A maximum instantaneous d-shell moment of 4.056 μB, within 0.060 μB, was sought among 13 crystals that contain chromium by calculating one candidate at a time with PBEsol+DMFT in w2dynamics. Prior to these calculations, the structures were relaxed with r2SCAN. DMFT describes the paramagnet at 600 K.

The maximum lasting d-shell moment of each candidate, as known from earlier calculations, is listed in the following table.

| candidate | structure | max. lasting moment of a d shell (μB) |
|---|---|---|
| RbCr5S8 | C2/m | 3.07 |
| Cr3Si | Pm-3n | 0.14 |
| Mg2CrMoN4 | P-6m2 | 0.15 |
| CrBr2 | rutile | 4.00 |
| CrB | I4_1/amd | 0.17 |
| NbCrN | P4/nmm | 0.12 |
| Cr4GaTl | P4/nmm | 1.37 |
| CrN | rock salt | 2.78 |
| Cr4AlGa | P4/nmm | 0.30 |
| CrCo10W | Cm | 0.57 |
| CrB2 | P6/mmm | 1.07 |
| CrIr | P4/mmm | 0.56 |
| Cr5AlSi4 | P4/mmm | 2.04 |

In the search, use was made of the tendency, seen in earlier results for crystals that contain chromium, of a larger maximum lasting d-shell moment to go mostly with a larger maximum instantaneous d-shell moment.

A value of 2.707 μB was obtained for the first candidate, Cr5AlSi4. A crystal with a larger maximum lasting d-shell moment was needed after this low value, and CrBr2, at 4.00 μB, was calculated, giving 4.062 μB. The search was accordingly concluded, this crystal being the one that was looked for.